Crystals of space group Cm with a desired minimum direct gap

The target is a minimum direct gap of 3.10 eV within 0.10 eV. Candidates are 10 crystals of space group Cm, calculated successively with r2SCAN in VASP. The calculations use structures previously relaxed with PBE.

The mean atomic mass, already known, is listed for each candidate:

```
candidate     mean atomic mass (u)
ScAlGaInO6                      35
GeSn3O8                         46
KScHg2F8                        53
La4S5O                          73
Zn3CdO4                         47
Al3Ga3Sb2As4                    69
Al3Ga3In2N8                     39
In4Te2SeS                      103
KScCd2F8                        38
KScZn2F8                        31
```

Guided by earlier results, in which crystals of space group Cm with a higher mean atomic mass mostly show a smaller minimum direct gap, the search proceeds accordingly.

The first candidate, Al3Ga3In2N8, gives 1.68 eV. Since the value lies below the target, we turn to KScZn2F8, whose mean atomic mass is lower at 31 u. It gives 5.18 eV. Linear estimation suggests a mean atomic mass of about 36 u. Among those left, ScAlGaInO6 (35 u) is closest, with a result of 3.05 eV. This crystal is the one sought, and the search ends.